At what biaxial strain in the (100) plane does the volume per atom of InAu10Bi (C2) come to 19.155 Å³, within 0.008 Å³? To answer this, we carried out PET-OMat-S calculations with UPET. The setting can take only the values -1.5, -1, -0.5 and 0 %, and no other values were available for the calculations.

A first run at −1.5 % gives 19.106 Å³. Our value is too low. We know that stretching a crystal usually gives it more volume, so the next setting to try is −1 %, and it yields 19.155 Å³. This value is close enough to the target of 19.155 Å³, and no further runs are needed.